**Search across crystals of the WC type for a given density**

This workflow searches 15 crystals of the WC type for a density of 4.285 g/cm³, accepting results within 0.500 g/cm³. Each candidate is calculated in turn with PET-OMAD-S in UPET.

Below, the candidates are listed together with their mean atomic mass, which is known beforehand.

| candidate | mean atomic mass (u) |
|---|---|
| IrMo | 144.09 |
| AuPt | 196.03 |
| OsMo | 143.09 |
| AlSn | 72.85 |
| RuMo | 98.51 |
| MgZn | 44.84 |
| FeRu | 78.46 |
| TiSn | 83.29 |
| SiC | 20.05 |
| BN | 12.41 |
| BP | 20.89 |
| AlCu | 45.26 |
| TiAl | 37.42 |
| InN | 64.41 |
| TiRh | 75.39 |

The choice of candidate is guided by earlier results for crystals of the WC type: in these, the mean atomic mass and density mostly rise together, so a higher mean atomic mass points to a higher density. The first candidate is RuMo, with a calculated density of 11.450 g/cm³. Since the value is too high, TiAl is tried next because of its lower mean atomic mass of 37.42 u. Its result is 3.875 g/cm³. As this falls within the tolerance, the search ends with this crystal after two runs.